For YInF6 (P4/mmm), the biaxial strain in the (110) plane is varied until the in-plane stress reaches -1.559 GPa within 0.200 GPa, with each run calculated by PBEsol in SIESTA. At settings other than -1.5, -0.75, +0.75 and +1.5 %, no runs could be done.

We start at +0.75 %, which gives 0.991 GPa. Up to this point the value was too high. It is known that more stretching needs more tensile stress, so the search moved to -0.75 % and obtained -0.908 GPa.

The last two runs give a linear estimate of about -1.26 %. The nearest setting to this is -1.5 %, where the result is -2.037 GPa. Both -1.5 % and -0.75 % miss the target of -1.559 GPa, one from above and one from below, and no setting lies between them. The closer one is -1.5 %, which gave -2.037 GPa. Drawing a straight line between the two results gives about -1.18 % for the target.